### The share of Cd replaced by Zn at which HgCdTe2 (P3m1) reaches a desired mean nearest-neighbour distance

To find where the mean nearest-neighbour distance of HgCdTe2 (P3m1) comes to 2.700 Å, within 0.006 Å, we vary the share of Cd replaced by Zn and calculate each setting with PBEsol in Quantum ESPRESSO. Only the settings 0, 25, 50, 75 and 100 % are available for calculation.

We start at 50 % and obtain 2.738 Å. Too high. To find the direction, we add a run at 0 % and obtain 2.820 Å. A linear estimate places the target around 73 %. We take the nearest setting, 75 %, and obtain 2.726 Å. Fitting a straight line to the last two runs, we expect the target at about 96 %. The run at 100 %, the nearest setting, returns 2.701 Å. This one is within the tolerance, and the search finishes.